At what biaxial strain in the (010) plane does the volume per atom of In4SeS5 (C2) come to 22.913 Å³, within a tolerance of 0.020 Å³? This is settled by calculations at the SevenNet-0+D3(BJ) level in SevenNet 0.13.0. Calculations are, however, available only at 0, +0.8, +1.6 and +2.4 %, so the answer must be drawn from these settings alone.

A first calculation at 0 % produces 22.745 Å³. Because stretching a crystal usually gives it more volume, a value that is too low indicates which side of the range to explore. The next run, at +1.6 %, yields 23.048 Å³. A straight line through the last two runs reaches the target at about +0.89 %. The nearest available setting is +0.8 %, which gives 22.900 Å³. With the target met to within the tolerance, nothing further is required.